Calculations with optB88-vdW, run in CP2K 2026.2, are used to find the strain along [001] under uniaxial stress that gives Ge3SnO8 (P2) a volume per atom of 10.225 Å³ within 0.008 Å³. Only the settings -2, -1, 0, +1 and +2 % are available for runs.

The first run, at -2 %, gives 10.210 Å³.

It is known that stretching a crystal usually gives it more volume. With the current value too low, this points to 0 % as the next setting, which gives 10.289 Å³.

Since the results at -2 % and 0 % bracket the target, -1 % is taken next. The result is 10.248 Å³.

Neither -2 % nor -1 % gives a result within the tolerance, although the target of 10.225 Å³ lies between them and no setting exists between the two. Of these, -2 % is closer, with 10.210 Å³. By a straight line between the two results, the target would be reached at about -1.6 %.